## Adjustment of biaxial strain in the (010) plane to reach the required density of GaInO3 (Cm)

The task is to determine the biaxial strain in the (010) plane that brings the density of GaInO3 (Cm) to 6.42 g/cm³ within 0.01 g/cm³. All runs use PET-MAD-S 1.6 in UPET 0.3.1. Calculations can be carried out for -2.4, -1.6, -0.8 and 0 % only, and at no other setting.

At 0 %, the first result is 6.36 g/cm³. Value so far: too low. Known behaviour: stretching a crystal usually lowers its density. Next setting: -1.6 %, result 6.50 g/cm³. By a linear estimate, the target lies at about -0.69 %. Running at the nearest available setting, -0.8 %, gives 6.43 g/cm³. The result meets the target of 6.42 g/cm³ within tolerance. The search ends after three runs.